We determine the pressure at which SrZrAl2O6 (R32) has a mean nearest-neighbour distance of 1.9458 Å. The tolerance is 0.0020 Å. Calculations use PBEsol as implemented in GPAW. Calculations are available only at 0, 4, 8, 12 and 16 GPa.

The first run, at 0 GPa, gives 1.9591 Å.

The result to date is too high. The next step follows from the fact that pressure usually brings the atoms closer together. Setting 4 GPa gives 1.9470 Å. The search is complete after two runs, as this result lies within the tolerance.